Which of 12 crystals that contain nickel has a density of states near the Fermi level of 0.278 states/eV per atom, within 0.030 states/eV per atom? We calculate the density of states near the Fermi level with r2SCAN in GPAW, one candidate at a time. The atomic positions and cell shapes were relaxed with LDA first. Each candidate comes with a known mean atomic mass, shown in this table.

| candidate | structure | mean atomic mass (u) |
|---|---|---|
| TiNiCu | I4mm | 57 |
| NiMoSi | half-Heusler | 61 |
| Co2NiCu | Cm | 60 |
| NiPt | CsCl type | 127 |
| Ni4SiGe3 | Pm | 60 |
| NiPt | P4/mmm | 127 |
| NiSi2 | fluorite | 38 |
| Co3NiSi4 | R3 | 43 |
| TaNiSi | half-Heusler | 89 |
| TiAlNi2 | Heusler | 48 |
| NiPt | R-3m | 127 |
| CoNi2Si6 | Immm | 38 |

We pick candidates with one trend in mind. In earlier results for crystals that contain nickel, a higher mean atomic mass mostly came with a higher density of states near the Fermi level.

The first candidate is NiPt (R-3m), and its density of states near the Fermi level comes out as 0.681 states/eV per atom. The result is above the target. We therefore pick a crystal with a lower mean atomic mass, TaNiSi (89 u), and get 0.667 states/eV per atom. We need a lower result, which points to a lower mean atomic mass. TiAlNi2, with 48 u, gives 0.791 states/eV per atom. The result for TiAlNi2 moved away from the target, against the rule of thumb. So the mean atomic mass is not all that counts. We continue the search. Since we are above the target, we move to a lower mean atomic mass and try NiSi2, with a mean atomic mass of 38 u. This gives 0.268 states/eV per atom. This is within the tolerance, so this crystal is the one we were looking for.